Calculations with r2SCAN in VASP are used to determine the share of Ni replaced by Pd at which FeNi3 (Cu3Au type) has a net spin moment per atom of 1.286 μB, within 0.007 μB. The calculations start from structures previously relaxed with PBEsol. Because the runs were restricted to 0, 16.7, 66.7, 83.3 and 100 %, intermediate settings are not considered here.

Starting at 66.7 %, the calculation returns 1.196 μB.

Because the value falls short of the target and one run gives no direction, the next calculation is made at 16.7 %, with the result 1.286 μB.

That value is acceptable, and the search is complete.